Our question concerns Si2GeSnO8 (P1): for which biaxial strain in the (001) plane is its in-plane stress equal to 0.413 GPa, within a tolerance of 0.080 GPa? We answer it by calculation, using UPET with PET-OMAD-S. The available settings are limited to -2.4, -1.2, +1.2 and +2.4 %, and the answer must be sought among these.

We begin at -2.4 % and obtain -0.770 GPa.

The value so far is too low. We know that more stretching needs more tensile stress, so the next setting to try is +1.2 %. It gives 0.374 GPa. The value agrees with the target of 0.413 GPa within the tolerance, which concludes the search after two runs.